**Looking through crystals that contain carbon for the right Young's modulus**

Target: a Young's modulus of 395 GPa, within 10 GPa, among 12 crystals that contain carbon. Each candidate is calculated separately with PET-MAD-S 1.6 in UPET 0.3.1. From earlier calculations, the formation energy of each candidate is already known:

| candidate | formation energy (eV/atom) |
|---|---|
| Ti5W3C4 (R3m) | −0.52 |
| MoSi3C4 (P3m1) | −0.05 |
| Ti4TaC2N3 (R3m) | −1.52 |
| Ta2NbW3C5 (P1) | −0.31 |
| HfTi2CN2 (I4mm) | −1.71 |
| TaMoC2 (R3m) | 0.09 |
| GeSn4C (Imm2) | 0.51 |
| Nb4Si2CN (P-3m1) | −0.70 |
| HfTa2C3 (Immm) | −0.88 |
| NbWC2 (P4/mmm) | −0.21 |
| V2PC (P4/mmm) | −0.24 |
| Si9GePb2C12 (P3m1) | 0.16 |

Guide for the choice: in earlier results for crystals that contain carbon, those with a higher formation energy mostly have a lower Young's modulus. I started with MoSi3C4, which gives a Young's modulus of 313 GPa. That's too low, so next is a crystal with a lower formation energy: Ti5W3C4, at −0.52 eV/atom. It gives 167 GPa. Against the rule of thumb, Ti5W3C4 moved away from the target. Formation energy is a guide, not the whole story. Because the result is too low, we choose HfTi2CN2 next, whose formation energy of −1.71 eV/atom is lower. Its value is 405 GPa. This result fits, so this crystal is the answer and the search ends.